This section records a search among 11 crystals of three elements for one with a band gap of 0.72 eV, within 0.04 eV. Each candidate was calculated in turn with PBE+D2 in Quantum ESPRESSO. The crystal structures come from an earlier relaxation with PBE.

The known mean atomic mass of the candidates is as follows.

\begin{tabular}{lrr}
\hline
candidate & structure & mean atomic mass (u) \\
\hline
Co3Ni3Pd2 & Pm & 70.71 \\
Zn2CdO3 & Cm & 48.53 \\
MnCo2Sb & Heusler & 73.64 \\
In2AsP & R-3m & 83.88 \\
Al2AsP & P3m1 & 39.96 \\
Ga2AsP & R3m & 61.34 \\
Zn2TeSe & R3m & 84.33 \\
Sc5Al3N8 & Pm & 26.11 \\
NaCuCl2 & P3m1 & 39.36 \\
B6Sb5N & P31m & 57.31 \\
ScAlN2 & R-3m & 24.99 \\
\hline
\end{tabular}

For crystals of three elements, earlier results indicate that a higher mean atomic mass mostly goes with a smaller value of band gap, and I chose the candidates with this in mind. For the first candidate, MnCo2Sb, the band gap is 0.00 eV. The result lies below the target, so the next candidate was Al2AsP, with a lower mean atomic mass of 39.96 u. Its result is 1.71 eV. The linear estimate from the last two results is a mean atomic mass of about 59.46 u. Among the remaining crystals, Ga2AsP with 61.34 u is nearest, and its result is 0.72 eV. So this is the crystal that the search was meant to find, reached after three runs.